For RbCaInP2 (P-4m2) I look for the biaxial strain in the (001) plane that brings the band gap to 1.731 eV within 0.010 eV. The runs are G0W0@PBE calculations done in ABINIT 10.8.3. Before these calculations I relaxed the crystal structures with a different method, PBEsol. Calculations can be done at -2.4, -1.2, 0, +1.2 and +2.4 % and at no other settings.

I start at 0 % and obtain 1.615 eV. Too low. To find the direction I need a second point, and at -1.2 % I obtain 1.678 eV. A straight line through the last two runs reaches the target at about -2.2 %. The nearest setting available is -2.4 %, which gives 1.733 eV. The result falls inside the tolerance, and I stop the search at this point.